This search covers 10 crystals of space group P3m1. The target density is 4.27 g/cm³, with a tolerance of 0.08 g/cm³. One candidate at a time is calculated with PET-OMat-S, using UPET 0.3.1.

The following table gives one known value per candidate, the mean atomic mass.

\begin{tabular}{lr}
\hline
candidate & mean atomic mass (u) \\
\hline
HfSi4C5 & 35.09 \\
CdPbS2 & 95.93 \\
Al2GaBBi4 & 121.30 \\
Ga2CS & 45.88 \\
Mg3HgTe2S2 & 74.10 \\
Ni5Pt3Si2Ge2 & 90.01 \\
Al3GaIn2As6 & 69.15 \\
AlIn5Sb3As3 & 99.26 \\
In2AsN & 79.64 \\
Cd3HgTe3S & 119.08 \\
\hline
\end{tabular}

Among crystals of space group P3m1, a higher mean atomic mass mostly goes with a higher density. Earlier results show this. We use it to choose the next candidate.

The first candidate is Cd3HgTe3S. Its density comes out at 5.85 g/cm³.

This is above the target. A lower mean atomic mass should help. AlIn5Sb3As3 has a mean atomic mass of 99.26 u, and its result is 5.16 g/cm³.

The last two results define a straight line. That line reaches the target at a mean atomic mass of about 73.70 u. Of the candidates left, Mg3HgTe2S2 is nearest (74.10 u). It yields 4.24 g/cm³.

The value meets the target of 4.27 g/cm³. The search ends with this crystal.